### Finding the pressure that gives GeSn3O4 (C2/m) a chosen band gap

Our task is to find the pressure at which GeSn3O4 (C2/m) has a band gap of 2.84 eV, within 0.05 eV. Calculations with GLLB-SC, run in GPAW 26.7.0, will answer it. Before these calculations, the structures were relaxed with a different method, rev-vdW-DF2. Only the settings 0, 1.5, 3, 4.5 and 6 GPa are open to calculation, and no values in between can be tried.

We begin at 0 GPa and obtain 2.95 eV.

An extreme setting was used first, and it produced a value above what we want. The search can only go one way from there. The next run, with 1.5 GPa, gives 2.71 eV. Between 0 GPa and 1.5 GPa the result passes 2.84 eV, but there is no setting in between to try, and neither end lies close enough. We report 0 GPa as the closest, with 2.95 eV. A linear estimate places the target near 0.7 GPa.